## Candidate crystals that contain gallium for a prescribed band gap

The search covers 12 crystals that contain gallium. The target is a band gap of 1.8 eV with a tolerance of 0.1 eV, and each candidate is calculated singly with LDA in Quantum ESPRESSO. The atomic positions and cell shapes had been optimised with PBEsol in advance.

The mean atomic mass is already known for every candidate. The table below lists it.

| candidate | mean atomic mass (u) |
|---|---|
| ScGaN2 (P3m1) | 36 |
| AlGa3AsP3 (P3m1) | 50 |
| Al2Ga2InSb5 (Imm2) | 92 |
| GaN (zinc blende) | 42 |
| NaGaTe2 (I4/mcm) | 87 |
| AlGaB2N4 (Amm2) | 22 |
| GaBP2 (P3m1) | 36 |
| La2GaPt2As (Imm2) | 135 |
| Al2GaN3 (Cm) | 28 |
| GaCo2NiN (P4/mmm) | 52 |
| Ga2PN (Pmn2_1) | 46 |
| AlGaO3 (R32) | 29 |

For crystals that contain gallium, the band gap has mostly decreased as the mean atomic mass increased in earlier results. The choice of the next candidate follows this pattern.

For the first candidate, Al2GaN3, the band gap is 3.4 eV.

The result is above the target. Moving to a higher mean atomic mass leads to GaCo2NiN, whose mean atomic mass is 52 u. The calculation gives 0.0 eV.

The result is below the target. Moving to a lower mean atomic mass leads to AlGaO3, whose mean atomic mass is 29 u. The calculation gives 4.0 eV.

A straight line through the last two results puts the target at a mean atomic mass of about 42 u. Of the remaining candidates, GaN comes nearest, with 42 u. It gives 1.8 eV.

This is the crystal that was looked for. No further candidate needs to be examined.